Target: a band gap of 1.48 eV, within 0.10 eV. The candidates are 11 crystals of two elements. Their band gap is calculated one by one with PBEsol+D3(BJ) in Quantum ESPRESSO 7.5. Before these calculations, the structures had been relaxed with r2SCAN+D3(BJ).

For all candidates, the mean atomic mass is known in advance. The values follow.

```
candidate        mean atomic mass (u)
CdCl2 (R-3m)                    61.10
SrO (P4/nmm)                    51.81
PbO (P4/nmm)                   111.60
Bi2Se (P-3m1)                  165.64
HgF (I4/mmm)                   109.79
CuI (P3m1)                      95.22
HgF (wurtzite)                 109.79
CuI (P4/nmm)                    95.22
BaO (P4/nmm)                    76.66
HgI2 (P4_2/nmc)                151.46
SnO (P4/nmm)                    67.35
```

Earlier results cover crystals of two elements. In them, a smaller band gap usually accompanies a higher mean atomic mass. That trend guides which candidate comes next.

BaO is calculated first. Its band gap is 3.47 eV.

The result is too high. Next comes PbO, with a higher mean atomic mass of 111.60 u. Its value is 1.20 eV.

The result is below the target. So a crystal with a lower mean atomic mass comes next: HgF (I4/mmm), at 109.79 u. It yields 1.27 eV.

The value falls short. A lower mean atomic mass should help. CuI (P3m1) has 95.22 u and gives 1.53 eV.

The match is found. The search ends here, after four runs.